The goal is an electronic permittivity of 5.747, within 0.060. The candidates are 10 crystals of four elements. We calculate them one after the other with r2SCAN+D3(BJ), using the unnamed plane-wave code. For each candidate, the minimum direct gap is known from earlier work. Here are the values.

```
candidate	structure	minimum direct gap (eV)
Mg2SiGeN4	I-4	4.2
Ba2LaSbO6	Fm-3m	5.0
Zn2AlCuS4	I-42m	2.3
Ca2SiGeN4	I-4	4.4
Al3Ga2InN6	P31m	2.7
ZnAg2SiS4	Pmn2_1	1.9
La2MgHfO6	R-3	5.0
LaYAl2O6	R32	5.1
TaNbIn2O8	P2	4.1
Sc2GaInO6	R3	4.1
```

Which candidate comes next? For crystals of four elements, earlier results help. A larger minimum direct gap there mostly means a lower electronic permittivity.

The first candidate is ZnAg2SiS4. The calculation gives 5.860.

The value is above the target. So the next crystal should have a larger minimum direct gap. Al3Ga2InN6 has 2.7 eV, and it gives 4.968.

From the last two points, a straight line suggests a minimum direct gap near 2.0 eV. We take Zn2AlCuS4, which has 2.3 eV. The result is 5.732.

The search ends here, after three runs. This is the crystal we looked for.